## Adjusting the pressure to obtain a chosen maximum zone-centre phonon frequency without LO shift for ZnCO3 (R-3c)

This study searches for the pressure that brings the maximum zone-centre phonon frequency without LO shift of ZnCO3 (R-3c) to 1428.6 cm⁻¹, to within 2.0 cm⁻¹, using PBEsol calculations in Quantum ESPRESSO. Only the settings 0, 2.5, 5 and 10 GPa were available for the runs.

A first calculation at 0 GPa returns 1405.5 cm⁻¹. The opening run sat at one end of the available settings, and the value it produced was too low. The remaining candidates all lie on one side, so 5 GPa comes next. Its result is 1429.6 cm⁻¹. The result lies within the tolerance, and the search is complete after two runs. An interpolation between the calculated points places the exact value of 1428.6 cm⁻¹ at about 4.79 GPa.